I look for a transverse speed of sound of 3.48 km/s, within 0.10 km/s, among 12 crystals that contain chromium. The calculations are done with PET-OMat-S in UPET, one crystal at a time.

Earlier calculations give me the volume per atom for each candidate, as follows.

```
candidate	structure	volume per atom (Å³)
TaCrP2	Imm2	14.4
CrAgTe2	P-3m1	24.1
TaCrMo4N6	P3m1	10.0
TiCrCN	Cm	9.4
NbCrO4	Cmmm	11.4
CrPt5	Cmmm	15.1
CaCrB2O6	R-3	10.5
CrGeTe2	P-3m1	25.8
Cr3AlCd2S8	R-3m	19.7
TaV2CrC4	C2/m	9.6
Cr2CoPd	P4/mmm	12.2
TiCrN2	Imma	9.2
```

For crystals that contain chromium, I know from earlier results that the transverse speed of sound mostly falls as the volume per atom rises. Where I need a lower transverse speed of sound, I pick a candidate whose volume per atom is larger. I start with CrGeTe2, whose transverse speed of sound comes out at 1.98 km/s. That is too low, so I turn to a crystal with a smaller volume per atom: CrPt5, at 15.1 Å³. It gives 2.04 km/s. The result is too low. The next candidate should have a smaller volume per atom, so I take TiCrN2, with 9.2 Å³, and obtain 4.58 km/s. A straight line through the last two results puts the target at a volume per atom of about 11.8 Å³. Of the crystals left, Cr2CoPd comes nearest, at 12.2 Å³, and it gives 3.48 km/s. The result lies within the tolerance of the target, which makes this the crystal I wanted.